Among 9 crystals of two elements, I looked for one with a mean nearest-neighbour distance of 2.2116 Å, within 0.0300 Å, calculating one at a time with SevenNet-0+D3(BJ) in SevenNet.

Each candidate's mean atomic mass was known in advance:

| candidate | mean atomic mass (u) |
|---|---|
| SiC (wurtzite) | 20.0 |
| Al2O3 (R-3) | 20.4 |
| GaTe (C2/m) | 98.7 |
| SiSe2 (Ibam) | 62.0 |
| ZnO (P4_2/mnm) | 40.7 |
| HgS (P6_3mc) | 116.3 |
| ZnS (P6_3mc) | 48.7 |
| SnS2 (CdI2 type) | 60.9 |
| MgS (zinc blende) | 28.2 |

To choose, I relied on what earlier results show for crystals of two elements: where the mean atomic mass is higher, the mean nearest-neighbour distance is mostly larger too. The first candidate was SiC, and its mean nearest-neighbour distance came out as 1.8791 Å. Too low, so I picked SnS2, whose mean atomic mass of 60.9 u is higher. Its result was 2.5799 Å. Going by a straight line through the last two results, a mean atomic mass of about 39.4 u should hit the target. That made ZnO, with 40.7 u, the next choice, and it gave 1.9574 Å. A straight line through the last two results puts the target at a mean atomic mass of about 48.9 u. Of the candidates left, ZnS comes nearest (48.7 u), and it gave 2.3304 Å. The search has come to an end without a match. Going by the results so far and the rule that guided the search, the crystal we want should have a mean atomic mass between 40.7 u and 48.7 u, but none of the untried candidates falls in that range. The closest I got was ZnS, at 2.3304 Å.